## The biaxial strain in the (001) plane required for a chosen density in PdRuSi2 (P2_1/m)

In this exercise, the biaxial strain in the (001) plane is varied until the density of PdRuSi2 (P2_1/m) equals 7.809 g/cm³ within 0.010 g/cm³. The values are calculated with MACE-MPA-0 using MACE. Runs may be carried out at -1, 0, +1 and +2 %, and at no other settings.

The calculation at 0 %, our starting point, gives 7.711 g/cm³.

Because stretching a crystal usually lowers its density, a result that is too low tells us on which side of the current setting to look. The next run uses -1 % and yields 7.808 g/cm³. This lies within the tolerance of the target, and the search ends here after two runs.